Goal: find the pressure at which GaBi (zinc blende) has a lattice parameter a of 6.39 Å within 0.01 Å, using PBE calculations in GPAW. Runs are possible only at 0, 1, 2 and 4 GPa.

First run: 0 GPa, giving 6.44 Å.

It is known that pressure usually shortens the lattice parameters. With the current value too high, that points to 1 GPa, and the run there gives 6.39 Å.

The target of 6.39 Å is met within the tolerance, and the search is complete after two runs.